Among 13 crystals that contain titanium, the search looks for one with a formation energy of -0.4921 eV/atom (within 0.1000 eV/atom). Each candidate is calculated separately with LDA in GPAW. Previous calculations provide the mean nearest-neighbour distance of each candidate. They are summarised in the table below.

\begin{tabular}{lr}
\hline
candidate & mean nearest-neighbour distance (Å) \\
\hline
BaCaTi2O6 (I-42m) & 2.074 \\
Sr2HfTiO6 (I4/m) & 2.078 \\
TiSnPb2O6 (P4/mmm) & 2.111 \\
TiFeSb (half-Heusler) & 2.510 \\
TiTeSe (P-6m2) & 2.637 \\
SrTiO3 (P4mm) & 2.084 \\
ZrTiN2 (C2/m) & 2.133 \\
Ti2InAg (P4mm) & 2.773 \\
TiO2 (P6\_222) & 1.794 \\
Ti6Si2Ge (P-62m) & 2.554 \\
PbTiO3 (I4/mcm) & 2.083 \\
NaTi2BiO6 (P4mm) & 1.946 \\
TiVPb2O6 (P4/mmm) & 2.073 \\
\hline
\end{tabular}

For crystals that contain titanium, the mean nearest-neighbour distance and the formation energy have mostly risen together in earlier results. Those with a larger mean nearest-neighbour distance tend to have a higher formation energy, and this guides the choice.

First, TiVPb2O6 is calculated. Its formation energy is -2.3912 eV/atom. Too low, so the next choice is TiFeSb, whose mean nearest-neighbour distance is larger (2.510 Å). The result is -0.4889 eV/atom. This crystal fits the search, and no further candidates are needed.